Search among 9 crystals with the rock-salt structure for a Fermi velocity of 10.1 ×10⁵ m/s, within 0.3 ×10⁵ m/s. Method: revPBE in FLEUR MaX-R8.1, one candidate per run. The calculations use structures relaxed earlier with PBE. The mean atomic mass of each candidate is already known:

```
candidate,mean atomic mass (u)
TiN,31
CaSi,34
NbN,53
InP,73
ZrN,53
NiO,37
HfN,96
TaN,97
NbP,62
```

Among crystals with the rock-salt structure, a higher mean atomic mass mostly goes with a higher Fermi velocity, according to earlier results. The search uses this. TiN is calculated first: 7.0 ×10⁵ m/s. Below target. NbN, whose mean atomic mass is higher at 53 u, gives 8.7 ×10⁵ m/s. Linear estimate: target at mean atomic mass ≈ 71 u. The closest remaining candidate, InP at 73 u, gives 6.9 ×10⁵ m/s. Against the rule of thumb, InP lies further from the target. So mean atomic mass does not decide alone. The search goes on. With the value below the target, TaN is chosen for its higher mean atomic mass of 97 u. It yields 10.0 ×10⁵ m/s. This is the crystal that was sought. The search ends.